This search goes through 12 films with (110) faces looking for an electron affinity of 4.2 eV, within 0.1 eV. We run PBE in VASP 6.6.1 on one candidate at a time. We already have the band gap for all candidates from earlier work, as follows.

```
candidate       crystal structure              film  band gap (eV)
SiSn(110)             zinc blende   8.6 Å, H-capped            1.1
AlInSbAs(110)              P222_1             4.4 Å            1.3
Na2S(110)            antifluorite            11.6 Å            2.1
MgO(110)                rock salt             9.0 Å            2.0
LiH(110)                rock salt            11.4 Å            3.1
Mg2ZnCdO4(110)               P4mm             4.4 Å            1.4
CdS(110)              zinc blende            18.8 Å            1.3
ZnSiP2(110)                 I-42d             5.7 Å            0.3
SrCO3(110)                   Pnma             5.6 Å            3.5
NaC(110)                 I4_1/acd             7.2 Å            3.4
GeSiC2(110)                 I-42d  11.1 Å, H-capped            2.1
BaSrO2(110)                P4/mmm             8.2 Å            1.8
```

We lean on earlier results for films with (110) faces, in which a larger band gap mostly goes together with a smaller electron affinity.

We began with Na2S(110), whose electron affinity comes out at 2.4 eV. To bring the value up to the target, we chose a crystal with a smaller band gap, namely ZnSiP2(110) at 0.3 eV. The result is 5.1 eV. From the last two points, a straight line suggests a band gap of about 0.9 eV. We picked SiSn(110), the closest remaining candidate at 1.1 eV, and got 3.5 eV. The search ends here without a match. Going by the results so far and the rule that guided the search, the crystal we want should have a band gap between 0.3 eV and 1.1 eV, but none of the untried candidates falls in that range. The closest result came from SiSn(110), at 3.5 eV.